# Choosing the pressure for a target maximum atomic spin moment in MnCrO4 (Cmmm)

Our goal here: a maximum atomic spin moment of 2.147 μB for MnCrO4 (Cmmm), within 0.005 μB, by choosing the right pressure. All runs are done with PBEsol in Quantum ESPRESSO. The available settings are 0, 5, 10 and 15 GPa. Nothing in between can be computed.

We start at 10 GPa and get 2.081 μB.

We are below the target and do not yet know which way to go, so we also run at 0 GPa. That gives 2.147 μB.

That is close enough to 2.147 μB, and the search ends after two runs.